Runs with PBEsol in VASP were carried out on GaN (wurtzite) to find the biaxial strain in the (0001) plane that gives a density of 6.257 g/cm³, within 0.010 g/cm³. Only the settings -2.25, -1.5, -0.75 and 0 % are available for the runs.

A first run was made at 0 %, giving 6.120 g/cm³. The result so far is too low. Given that stretching a crystal usually lowers its density, the appropriate next setting is -0.75 %, and the value obtained with it is 6.191 g/cm³.

According to a straight line through the last two points, the target lies at about -1.45 %. A run at the nearest setting, -1.5 %, yielded 6.263 g/cm³. The result lies within the tolerance of the target, and no further runs are made. In total, three runs were required.

All completed runs are given in the following table, listed in the order in which they were made.

| strain (%) | density (g/cm³) |
|---|---|
| 0 | 6.120 |
| -0.75 | 6.191 |
| -1.5 | 6.263 |